# Target shear modulus: a search among crystals that contain indium

Candidates: 15 crystals that contain indium. Wanted: a shear modulus of 95.1 GPa, tolerance 4.0 GPa. The shear modulus is computed candidate by candidate with PBEsol in VASP.

Table of formation energies, one per candidate, from earlier calculations:

\begin{tabular}{lrr}
\hline
candidate & structure & formation energy (eV/atom) \\
\hline
AlIn5As4P2 & Pmm2 & -0.23 \\
ScIn2Cu3O6 & C2/m & -1.58 \\
Li2MgIn & Heusler & -0.25 \\
AlInCO & P6\_3mc & -0.67 \\
Al5InN6 & P4/mmm & -1.02 \\
In3Sb2P & P3m1 & -0.07 \\
YScIn2N4 & P2/m & -0.89 \\
AlIn3As3P & Amm2 & -0.25 \\
GaIn2N3 & P-3m1 & 0.08 \\
YScInN3 & P2/m & -1.23 \\
InAlN2 & P-4m2 & -0.70 \\
ZrInN2 & P4/mmm & -0.74 \\
Sc2Ga2InN5 & C2/m & -0.82 \\
ZnIn2SeS3 & Cm & -0.62 \\
Sc3InB & Pm-3m & -0.41 \\
\hline
\end{tabular}

Known trend for crystals that contain indium: as formation energy rises, shear modulus mostly falls. The choice of candidates follows this. Starting candidate: AlInCO, with 88.8 GPa. The result is below the target. ZrInN2 has a lower formation energy (−0.74 eV/atom) and is tried next. It gives 81.2 GPa. The rule of thumb fails for ZrInN2. Other factors besides the formation energy matter. The search continues. To raise the result, YScIn2N4 is chosen, whose formation energy is lower (−0.89 eV/atom). Its value is 97.9 GPa. The target was 95.1 GPa. This crystal meets it. No further candidates are needed.